The aim is to find, among 11 crystals of space group Cm that contain sulfur, one whose effective hole mass equals 0.300 mₑ within 0.030 mₑ. Candidates are calculated one at a time with PBE, using CP2K 2026.2. Structural relaxation had been carried out with PBE+D3(BJ) before the present calculations.

The minimum direct gap of each candidate is known from earlier calculations and is listed below.

```json
[
  {"candidate": "ZrHfSe2S2", "minimum direct gap (eV)": 0.5},
  {"candidate": "WMoSe3S", "minimum direct gap (eV)": 1.3},
  {"candidate": "W2Mo2Te3S5", "minimum direct gap (eV)": 1.3},
  {"candidate": "WMoSe2S2", "minimum direct gap (eV)": 1.4},
  {"candidate": "ZrHf3SeS7", "minimum direct gap (eV)": 0.7},
  {"candidate": "ZrHf2SeS5", "minimum direct gap (eV)": 0.9},
  {"candidate": "Sb2AsPS6", "minimum direct gap (eV)": 1.5},
  {"candidate": "PtSn2SeS5", "minimum direct gap (eV)": 1.1},
  {"candidate": "W2MoSe2S4", "minimum direct gap (eV)": 1.5},
  {"candidate": "Ta2BiPS4O4", "minimum direct gap (eV)": 2.3},
  {"candidate": "W4Se7S", "minimum direct gap (eV)": 1.2}
]
```

Earlier results for crystals of space group Cm that contain sulfur show that those with a larger minimum direct gap mostly have a larger effective hole mass. This guides the choice of candidates.

We start with Ta2BiPS4O4, which gives 1.318 mₑ.

To lower the result, we select ZrHf2SeS5, with a smaller minimum direct gap of 0.9 eV. Its value is 0.638 mₑ.

The value is too high. We therefore turn to ZrHfSe2S2, whose minimum direct gap is smaller at 0.5 eV, and obtain 0.293 mₑ.

After three runs, the target is met by ZrHfSe2S2, with 0.293 mₑ.